# Finding the strain along [100] under uniaxial stress at which Ba2HfTiO6 (P4/mmm) has the required minimum direct gap

vdW-DF-cx calculations in SIESTA are used to find at which strain along [100] under uniaxial stress the minimum direct gap of Ba2HfTiO6 (P4/mmm) equals 2.392 eV, within 0.007 eV. Calculations can be carried out only at the following settings: -3.6, -2.4, -1.2 and 0 %.

Starting at -2.4 %, the result is 2.330 eV.

Since the value is too low and a single run gives no direction, a second run follows at -3.6 %, giving 2.245 eV.

A straight line through the last two runs reaches the target at about -1.5 %. The nearest available setting is -1.2 %, which gives 2.378 eV.

The last step went the right way but not far enough, so the next run is at 0 %, further on. It gives 2.414 eV.

Since -1.2 % and 0 % are adjacent settings whose results enclose the target of 2.392 eV, no further setting can be tried, and neither result is within the tolerance. The closest value is 2.378 eV, from -1.2 %. By linear interpolation, the target would be reached at about -0.7 %.